Question: what biaxial strain in the (001) plane gives Mg5ZnO6 (C2/m) a mean nearest-neighbour distance of 2.1027 Å, within 0.0030 Å? The runs below use PBE as implemented in VASP 6.6.1. Available settings: -3, -2, -1 and 0 %. Calculations at other settings are not possible.

Run one, at 0 %: 2.1211 Å. So far the result is too high. Because stretching a crystal usually moves its atoms apart, the next run used −1 %. It gives 2.1045 Å. That is within the tolerance, so the search ends here.